**Value of pressure giving a required density for Ag2O (Pn-3m)**

Which pressure gives Ag2O (Pn-3m) a density of 7.77 g/cm³, within 0.06 g/cm³? This is determined with PBEsol in the unnamed plane-wave code. The settings open to calculation are -2, -1, 0, 0.3, 0.7, 1.5, 3, 7.5 and 10 GPa, and no others.

At 0 GPa the result is 7.38 g/cm³. The current value is too low. It is known that pressure raises the density. The next setting is therefore 3 GPa, giving 7.62 g/cm³. Going further, to 7.5 GPa, gives 7.93 g/cm³. No setting meets the tolerance. The target of 7.77 g/cm³ lies between the results for the neighbouring settings 3 GPa and 7.5 GPa, but neither is close enough. The closer is 3 GPa, with 7.62 g/cm³. A straight line between the two reaches the target at about 5.18 GPa.

All runs described above are listed below in the order in which they were made.

```
pressure (GPa),density (g/cm³)
0,7.38
3,7.62
7.5,7.93
```